Finding the biaxial strain in the (0001) plane that gives Si5SnC6 (R3) a chosen band gap

At what biaxial strain in the (0001) plane does the band gap of Si5SnC6 (R3) come to 3.16 eV, within 0.02 eV? I answered this with HSE06@PBE calculations in GPAW. The crystal structures had already been relaxed with PBEsol before these calculations were done. Only a fixed set of settings was available for the calculations, namely -1.6, -0.8, 0 and +0.8 %, so the answer has to be one of these.

The first run, at 0 %, gives 3.26 eV. This is too high, and one run does not show which way to go, so a second run was made at -0.8 %. It gives 3.17 eV. As this falls within the tolerance, no further runs were needed.